We looked for the share of S replaced by Se at which the effective electron mass of Cu2HgSiS4 (I-42m) comes to 0.148 mₑ, give or take 0.002 mₑ. All runs were done with r2SCAN in the unnamed code. Keep in mind that results exist only at 0, 25, 50 and 75 %.

Starting at 75 %, we get 0.090 mₑ. At the end of the range, the first run gave a value that is too low. That leaves settings on one side only. Next is 25 %, which gives 0.152 mₑ. Since the target falls between the values at 25 % and 75 %, we try 50 %, which lies between the two, and get 0.141 mₑ. The search ends without a match. The target of 0.148 mₑ falls between the results for 25 % and 50 %, two neighbouring settings, and neither comes close enough. The nearest is 25 % at 0.152 mₑ, and a linear estimate puts the target at about 34 %.